### Selection of a crystal with a chosen volume per atom from crystals of space group Pmmm

Which of 9 crystals of space group Pmmm has a volume per atom of 22.65 Å³, within 0.20 Å³? The volume per atom is calculated with PBE in VASP, one candidate at a time. Known values of mean atomic mass for the candidates are listed below.

| candidate | mean atomic mass (u) |
|---|---|
| Si3Ge | 39.2 |
| Ho2O | 115.3 |
| Sc3ZrF2 | 44.0 |
| AlH2 | 9.7 |
| TiSi2 | 34.7 |
| SrHfO | 94.0 |
| TaTeI2 | 140.6 |
| Al2P | 28.3 |
| ErInC | 98.0 |

Among crystals of space group Pmmm, a higher mean atomic mass has mostly gone with a larger volume per atom in earlier results. The choice of candidates follows this.

The search starts with Sc3ZrF2, which gives 21.44 Å³.

Since the value is too low, the search moves to a higher mean atomic mass. SrHfO, with 94.0 u, gives 20.69 Å³.

The value for SrHfO went against the rule of thumb, away from the target. This shows that the mean atomic mass does not account for everything. The search carries on. To raise the value, a candidate with a higher mean atomic mass is taken: Ho2O, at 115.3 u. The result is 22.78 Å³.

This is the crystal sought. The search ends after three runs.